Which of 11 crystals that contain gallium has a refractive index of 2.592, within 0.040? The refractive index is calculated with PBE in VASP 6.6.1 for one candidate at a time. The table below lists the band gap of every candidate, taken from earlier calculations.

```
candidate    structure  band gap (eV)
GaPO4              I-4          4.645
GaN        zinc blende          1.544
Ga2TeS2         I4_1md          1.999
MgAlGaO4           R3m          2.772
ScGaBi2O6           R3          3.031
AlGa2N3         Cmc2_1          2.507
GaN          rock salt          0.375
Sr2TaGaO6         I4/m          4.066
AlGaIn2O6        P-6m2          1.609
Ga2O3             Pbcn          2.093
K2GaAgF6         Fm-3m          2.159
```

For crystals that contain gallium, earlier results indicate that refractive indices mostly fall as band gaps rise. Candidates are chosen accordingly.

1. First candidate: GaPO4. Its refractive index is 1.563.
2. The value is too low. AlGaIn2O6, with a smaller band gap of 1.609 eV, comes next and gives 2.071.
3. Below target. GaN (rock salt), whose band gap is smaller at 0.375 eV, gives 2.915.
4. Too high. Next is GaN (zinc blende), with the larger band gap of 1.544 eV, giving 2.474.

No remaining candidate has a band gap between 0.375 eV and 1.544 eV, the range implied by the results so far and by the search rule. The search therefore ends without a match. Closest value: 2.474, for GaN (zinc blende).